The task is to find, among 15 crystals that contain oxygen, one with a minimum direct gap of 2.4 eV to within 0.2 eV. I run B3LYP in VASP for one candidate after another. For the structures, I used the result of a relaxation with PBE done before these runs. The candidates and their known mean atomic mass are as follows.

| candidate | structure | mean atomic mass (u) |
|---|---|---|
| BaZr2SnO6 | P4/mmm | 53.4 |
| Y2ZrO5 | Cmcm | 43.6 |
| CaTiO3 | cubic perovskite | 27.2 |
| KCaCO3F | P-6m2 | 22.6 |
| TiO2 | C2/m | 26.6 |
| HfSiO4 | P-4m2 | 45.1 |
| Cu2Ag2SO | Cmm2 | 65.1 |
| GeO2 | Pbcn | 34.9 |
| ZrTi2Pb3O9 | P4mm | 63.5 |
| Ba3TiO5 | I4/mcm | 60.0 |
| ScAlO3 | R3c | 24.0 |
| LaBeSbO | P4/nmm | 71.4 |
| BPO4 | P3_121 | 17.6 |
| ZrTiO4 | P2_1/m | 33.8 |
| HfSiO4 | F-43m | 45.1 |

For crystals that contain oxygen, earlier results link a higher mean atomic mass to a lower value of minimum direct gap in most cases. I pick candidates with this in mind.

First I calculate HfSiO4 (F-43m) and get 6.6 eV. The result is above the target. Next is LaBeSbO, with a higher mean atomic mass of 71.4 u, which gives 1.7 eV. A straight line through the last two results puts the target at a mean atomic mass of about 67.6 u. Of the candidates left, Cu2Ag2SO comes nearest, with 65.1 u, and it gives 2.3 eV. The result lies within the tolerance, so this crystal is the one sought.